### The pressure at which ZnO (wurtzite) reaches the wanted bulk modulus

I looked for the pressure at which ZnO (wurtzite) has a bulk modulus of 165.97 GPa, within 2.00 GPa. The runs used PBEsol in Quantum ESPRESSO 7.5. We can only run it at 0, 2, 4, 6 and 8 GPa.

I began with a run at 6 GPa. It came out at 173.29 GPa. That is too high. One run doesn't tell which way to go, so I ran a second one at 2 GPa. It gave 155.83 GPa. From the last two runs, a linear estimate gives roughly 4.3 GPa. So I ran 4 GPa, the nearest setting. That gave 164.68 GPa. This lies within the tolerance of the target. The search took three runs.